Here the aim is to adjust the biaxial strain in the (001) plane until the volume per atom of TiSiO4 (Pnc2) comes within 0.02 Å³ of 9.00 Å³. Each run is a calculation with PBE in VASP 6.6.1. The calculations can be carried out only at the following settings: -3, -2, -1 and 0 %.

Our starting point is 0 %, which gives 9.13 Å³. The current value is too high. From physics we expect the following: stretching a crystal usually gives it more volume. Following this, we continue with −2 % and obtain 8.91 Å³. If we draw a straight line through the last two runs, it meets the target at roughly −1.2 %. We therefore take the nearest available setting, −1 %, and obtain 9.01 Å³. With this result the target is met within the tolerance. In total the search required three runs.